The question is at which biaxial strain in the (010) plane the mean nearest-neighbour distance of In5As3P2 (Imm2) reaches 2.606 Å. A tolerance of 0.001 Å is allowed. Calculations with r2SCAN in the unnamed code answer it. Only the following settings can be computed: -1, 0, +1 and +2 %.

First run: at 0 %, the value is 2.591 Å. The value so far is too low. We know that stretching a crystal usually moves its atoms apart. The next setting is therefore +1 %. It gives 2.600 Å.

From the last two runs, a straight line gives about +1.7 %. We take +2 %, the nearest setting. It returns 2.606 Å. That lies within the tolerance. The search took three runs.